## Protocol: setting the lattice parameter c of AlN (wurtzite) through the share of N replaced by P

The aim of this experiment is to find the share of N replaced by P at which AlN (wurtzite) has a lattice parameter c of 5.212 Å, with a tolerance of 0.070 Å. The runs use PBEsol in SIESTA. The possible settings for a run are limited to 0, 16.7, 66.7, 83.3 and 100 %, so the answer has to be found among these values.

At 100 %, the starting point, the calculation gives 6.368 Å. The value obtained at the extreme setting used first is too high. This leaves only the settings on one side to be examined, beginning with 83.3 %, for which the calculation gives 6.122 Å. A linear estimate from the last two points puts the target near 22 %, so the run is made at 16.7 %, the closest setting available, and gives 5.183 Å. The deviation from the target is now within the tolerance. The search therefore ends after three runs.